At which isotropic strain does the energy above the undeformed crystal of SiO2 (P3_221) reach 2.6 meV/atom, within 0.4 meV/atom? This section answers the question with PBEsol calculations in the unnamed code. The set of allowed settings is limited to +0.75, +1.5, +2.25 and +3 %.

The search begins with a run at +3 %, which gives 8.7 meV/atom. At this point the value is too high. It is known that the energy rises as the crystal is deformed further, so the search moves to +2.25 %. The result there is 5.1 meV/atom. The value moved toward the target, though not far enough. So we continue to +1.5 %, which gives 2.4 meV/atom. Since this is close enough to 2.6 meV/atom, the search is complete.